**Search over pressure for a prescribed density of BaSi2 (P-3m1)**

The aim here is to find the pressure for which BaSi2 (P-3m1) has a density of 4.345 g/cm³, to within 0.010 g/cm³. Calculations were carried out with GPAW at the PBEsol level. Runs are available at 0, 1, 2 and 4 GPa and at no other settings.

The initial setting of 4 GPa results in 4.629 g/cm³.

The current value is too high. As pressure raises the density, the appropriate next setting is 2 GPa, and this yields 4.496 g/cm³.

A linear estimate based on the last two points places the target near -0.3 GPa. We therefore ran at 0 GPa, the closest setting available, and obtained 4.348 g/cm³.

With the target of 4.345 g/cm³ now matched within the tolerance, the search ends after three runs.